We want to find the biaxial strain in the (001) plane that brings the minimum optical phonon frequency of FeNi (P4/mmm) to 202.11 cm⁻¹, with a tolerance of 0.50 cm⁻¹, using EAM calculations in LAMMPS. Only the settings -1, -0.5, 0, +0.5 and +1 % are open to calculation, so the search proceeds over this list alone.

At 0 %, the starting point, the result is 200.02 cm⁻¹. Because the value is too low and one point fixes no direction, we take a second point at -0.5 %, where we find 197.82 cm⁻¹.

A linear estimate from the last two points puts the target at roughly +0.47 %, so the next run is at +0.5 %, the nearest setting we can use. It yields 202.25 cm⁻¹. Since this is close enough to the target of 202.11 cm⁻¹, no further runs are needed.

To close the exercise, the table below summarizes each run in the sequence in which it was made.

```json
[
  {"strain (%)": 0, "min. optical phonon at Γ (cm⁻¹)": 200.02},
  {"strain (%)": -0.5, "min. optical phonon at Γ (cm⁻¹)": 197.82},
  {"strain (%)": 0.5, "min. optical phonon at Γ (cm⁻¹)": 202.25}
]
```